### A target minimum direct gap among crystals that contain niobium

Calculations with PBE in VASP 6.6.1 are used to find which of 10 crystals that contain niobium has a minimum direct gap of 2.966 eV. Candidates are taken one by one, and a deviation of up to 0.060 eV is accepted.

Previous calculations provide the formation energy for all candidates:

| candidate | structure | formation energy (eV/atom) |
|---|---|---|
| Li2TaNbO6 | Amm2 | -2.547 |
| LiNbN2 | R-3m | -0.958 |
| LaNbPb2O6 | Amm2 | -2.254 |
| TaNbV2O10 | Amm2 | -2.478 |
| SrLi2Nb2O7 | I4/mmm | -2.723 |
| Sr2NbBiO6 | Pmm2 | -2.400 |
| NaLiTaNbSe6 | R3 | -0.731 |
| NbVAg2O6 | R3 | -1.714 |
| Rb3NbSe4 | I-42m | -1.061 |
| YNbO4 | Pmc2_1 | -3.052 |

The search relies on a trend seen in earlier results for crystals that contain niobium. Those with a higher formation energy mostly have a smaller minimum direct gap. For a start, Rb3NbSe4 is taken. Its minimum direct gap is 2.048 eV. Too low. The search moves to a lower formation energy and takes NbVAg2O6 (-1.714 eV/atom). Its result is 1.659 eV. For NbVAg2O6 the value went the wrong way, contrary to the rule of thumb. The formation energy alone does not decide the outcome, and the search continues. Since the value is too low, YNbO4 is chosen next for its lower formation energy, -3.052 eV/atom. It gives 2.975 eV. That settles it: this is the crystal that was looked for.